Locating a target surface energy within a set of films with (010) faces

To find a crystal among 12 films with (010) faces with a surface energy of 0.705 J/m² (within 0.010 J/m²), candidates were calculated one after another at the Stillinger-Weber level using LAMMPS 22 Jul 2025. For each candidate, the table below gives the mean nearest-neighbour distance obtained in earlier calculations.

| candidate | crystal structure | film | mean nearest-neighbour distance (Å) |
|---|---|---|---|
| ZnCdSeS(010) | Pmc2_1 | 21.1 Å | 2.444 |
| Cd3SeS2(010) | Imm2 | 6.3 Å | 2.542 |
| ZnCd2Se2S(010) | Cm | 8.4 Å | 2.455 |
| Cd5Se2S3(010) | Cm | 8.5 Å | 2.545 |
| Hg4TeSeS2(010) | Cm | 10.8 Å | 2.582 |
| Cd4TeSeS2(010) | Cm | 10.7 Å | 2.578 |
| ZnCdHg4Se6(010) | Cm | 19.2 Å | 2.557 |
| Zn2SeS(010) | Pmc2_1 | 13.4 Å | 2.385 |
| Zn3TeSeS(010) | Cm | 8.2 Å | 2.429 |
| Zn2Cd3Se3S2(010) | Cm | 8.3 Å | 2.449 |
| Zn3CdHg2Se6(010) | Cm | 6.3 Å | 2.498 |
| Cd2TeSe(010) | Pmn2_1 | 8.9 Å | 2.668 |

The choice among the candidates is guided by earlier results for films with (010) faces, in which a larger mean nearest-neighbour distance mostly came with a lower surface energy.

A first calculation for Hg4TeSeS2(010) gives 0.522 J/m². Since the result falls short of the target, we moved to a smaller mean nearest-neighbour distance and calculated ZnCd2Se2S(010) (2.455 Å), obtaining 0.871 J/m². On a linear estimate from the two most recent results, the target corresponds to a mean nearest-neighbour distance near 2.515 Å. The closest remaining candidate is Zn3CdHg2Se6(010), at 2.498 Å. Its result is 0.701 J/m². This matches the target of 0.705 J/m² within the tolerance, so this crystal is the one in question.